Screening of crystals of 5 elements for a specified effective electron mass

This memo sets out a search among 11 crystals of 5 elements for an effective electron mass of 0.38 mₑ within 0.02 mₑ, calculating one candidate at a time with PBEsol in Quantum ESPRESSO. Earlier calculations give the following values of band gap for the candidates.

| candidate | structure | band gap (eV) |
|---|---|---|
| BaSrZrHfO6 | R-3m | 3.43 |
| Na2Ga2Si3GeO12 | P1 | 3.92 |
| CsRbNa2Be2F8 | P3 | 6.27 |
| ZrSiGeSnO8 | I-4 | 2.70 |
| Al2GaIn3As3P3 | Cm | 0.92 |
| RbCaHfNbO6 | F-43m | 2.49 |
| Al2GaIn2As3P2 | Pm | 0.72 |
| Ca3LiMgB3N6 | R-3m | 2.05 |
| LiAsP3HO10 | C2 | 4.49 |
| ZnCdGePbO6 | R3 | 0.54 |
| Sc6Al4GaInN12 | P-1 | 1.07 |

Past results for crystals of 5 elements suggest that a larger band gap mostly means a larger effective electron mass, and this is used to guide the search.

Al2GaIn2As3P2 was calculated first and gives 0.06 mₑ. The value falls short of the target. We therefore moved to BaSrZrHfO6, whose band gap is larger at 3.43 eV, and obtained 0.49 mₑ. The last two results, joined by a straight line, point to a band gap of about 2.74 eV. ZrSiGeSnO8, with 2.70 eV, is the closest remaining candidate and gives 0.38 mₑ. This crystal meets the requirement, and no further candidates need checking.